Control of the density of GaP (wurtzite) through the biaxial strain in the (0001) plane

Calculations with the unnamed code at the PBEsol level were used to find the biaxial strain in the (0001) plane for which the density of GaP (wurtzite) lies within 0.010 g/cm³ of 4.066 g/cm³. Only a fixed set of settings could be run, namely -1.5, -0.75, 0, +0.75 and +1.5 %.

The starting point was -1.5 %, where the value came out as 4.262 g/cm³. The last result was too high, and because stretching a crystal usually lowers its density, the following run used 0 %. It returned 4.160 g/cm³. A linear estimate from the last two results puts the target near +1.38 %. I used the closest available setting, +1.5 %, which gave 4.060 g/cm³. This falls within the tolerance, and the search was complete.